This section finds, by PBEsol calculations in GPAW, the share of Cl replaced by Br at which the Debye temperature of CuCl (zinc blende) comes within 0.70 K of 193.84 K. Calculations are available only at 0, 25, 50, 75 and 100 %.

Run 1: 25 %, result 190.44 K. The result lies below the target. To find out which way the value moves, a run at 75 % is made, giving 183.09 K. By a linear estimate from the two latest runs, the target lies at about 2 %. The run is made at 0 %, the nearest possible setting, and gives 193.98 K. This meets the target within the tolerance. No further runs were made.